The question here is at which share of Cl replaced by I the lattice parameter a of LiCl (rock salt) reaches 5.17 Å, within 0.04 Å. I answer it with calculations using PBE in VASP 6.6.1. For reference, the settings that can be run are 0, 25, 50, 75 and 100 %. Values in between cannot be computed directly.

The first run, at 75 %, gives 5.85 Å.
The result lies above the target, and the direction is not yet known. A run at 100 % gives 6.02 Å.
The direction was wrong. On the other side, at 50 %, the value is 5.66 Å.
The direction was right, the step too short. At 25 % the value is 5.43 Å.
The last step went the right way but not far enough, so the next run is at 0 %. It gives 5.14 Å.
With this result inside the tolerance, the search is complete after five runs.